This search concerns Ta3CoS6 (P6_322): which share of Ta replaced by Nb gives a formation energy of -1.1315 eV/atom, within 0.0020 eV/atom? Each run is a PBEsol calculation in Quantum ESPRESSO 7.5. We can only run the calculations at 0, 16.7, 50, 83.3 and 100 %.

We start at 100 % and get -1.1550 eV/atom. The value from the first run, made at the extreme setting, is too low. With only one direction left, we take 83.3 % next. The result is -1.1467 eV/atom. Following a straight line through the two latest results, the target should lie near 53 %. The run at 50 %, the nearest setting, gives -1.1322 eV/atom. That result is close enough to the target of -1.1315 eV/atom, and we stop after three runs.

For reference, here are all the runs from this search, in the order they were carried out:

```
share replaced (%)  formation energy (eV/atom)
100                                    -1.1550
83.3                                   -1.1467
50                                     -1.1322
```